We searched among 10 films that contain tin for one with a maximum atomic spin moment of 2.698 μB, within 0.100 μB, calculating the maximum atomic spin moment with PBEsol in SIESTA for one candidate at a time.

The following table gives, for each candidate, the density of states near the Fermi level known from earlier calculations.

| candidate | crystal structure | film | DOS within 0.2 eV of the Fermi level (states/eV per atom) |
|---|---|---|---|
| CoSn(10-10) | P6/mmm | 6.0 Å | 1.15 |
| MnCoSn2(110) | Heusler | 6.7 Å | 0.70 |
| FeRu2Sn(110) | Heusler | 4.3 Å | 1.41 |
| CoPdSn2(10-10) | P-3m1 | 3.4 Å | 1.27 |
| Ti6SnPb(0001) | – | 10 Å, Sn at the surface | 1.30 |
| TiCo2Sn(110) | Heusler | 8.5 Å | 0.78 |
| MnNi2Sn(110) | Heusler | 6.3 Å | 0.58 |
| MnCoSn(11-20) | P6_3/mmc | 8.6 Å | 0.80 |
| CrMoSn4(0001) | – | 10 Å, Mo at the surface | 0.74 |
| CrWSn4(0001) | – | 10 Å, W at the surface | 0.69 |

For films that contain tin, a higher density of states near the Fermi level has mostly been found alongside a smaller maximum atomic spin moment in earlier results, which informed the order in which candidates were examined. The search started with MnNi2Sn(110), whose maximum atomic spin moment comes out as 3.826 μB. As the value lies above the target, the search continued with MnCoSn(11-20), which has a higher density of states near the Fermi level of 0.80 states/eV per atom and gives 3.524 μB. A straight line through the last two results puts the target at a density of states near the Fermi level of about 1.40 states/eV per atom. Of the candidates left, FeRu2Sn(110) comes nearest, with 1.41 states/eV per atom. It gives 2.709 μB. With agreement within the tolerance, this crystal is the one sought, found after three runs.